## Target minimum direct gap: a search over films with (11-20) faces that contain nitrogen

The aim is to find, among 12 films with (11-20) faces that contain nitrogen, one with a minimum direct gap of 0.72 eV (tolerance 0.10 eV). Each candidate is calculated in turn with r2SCAN in VASP. From earlier calculations, the candidates have the following mean nearest-neighbour distances:

| candidate | crystal structure | film | mean nearest-neighbour distance (Å) |
|---|---|---|---|
| GaAlN2(11-20) | P3m1 | 4.7 Å | 1.842 |
| NaTaN2(11-20) | R-3m | 4.7 Å | 2.126 |
| Ca2BrN(11-20) | R-3m | 7.3 Å | 2.459 |
| SrZn2N2(11-20) | P-3m1 | 7.1 Å | 2.136 |
| Al2PN(11-20) | R3m | 3.5 Å | 1.918 |
| CaCN2(11-20) | R-3m | 3.7 Å | 1.494 |
| ZnGeN2(11-20) | R3m | 4.8 Å | 1.824 |
| ScAlN2(11-20) | P3m1 | 8.3 Å | 1.901 |
| Al4PN3(11-20) | P3m1 | 6.5 Å | 1.879 |
| ScGaN2(11-20) | P3m1 | 8.4 Å | 1.949 |
| CdSiSbN(11-20) | P3m1 | 9.8 Å | 2.030 |
| ScBN2(11-20) | P3m1 | 4.6 Å | 1.629 |

Earlier results for films with (11-20) faces that contain nitrogen show that those with a larger mean nearest-neighbour distance mostly have a smaller minimum direct gap, which guides the choice. The search begins with ZnGeN2(11-20), at 0.99 eV. Above the target, hence Al4PN3(11-20) next, whose mean nearest-neighbour distance of 1.879 Å is larger. Result: 1.90 eV. Contrary to the rule of thumb, Al4PN3(11-20) moved the result away from the target. The mean nearest-neighbour distance alone does not decide, and the search continues. Since the value is too high, we pick SrZn2N2(11-20) with its larger mean nearest-neighbour distance (2.136 Å) and obtain 0.63 eV. That is within tolerance. This crystal is the one looked for, and the search ends.